The task is to find the biaxial strain in the (10-10) plane that brings the density of states near the Fermi level of Cr2AlC (P6_3/mmc) to 0.77 states/eV per atom, within 0.01 states/eV per atom. Each run is a calculation with PBE in FLEUR. Each structure had first been relaxed with a different method, PBEsol. Calculations are available only at the following settings: -2, -1, 0, +1 and +2 %.

The first run, at 0 %, gives 0.80 states/eV per atom.

The value is above the target. The direction to move is not yet known, so we try +1 %. The result is 0.83 states/eV per atom.

A straight line through the two latest results suggests about −1.0 %. Since −1 % is the nearest setting, we run there. It gives 0.77 states/eV per atom.

This is within the tolerance. No further run is needed.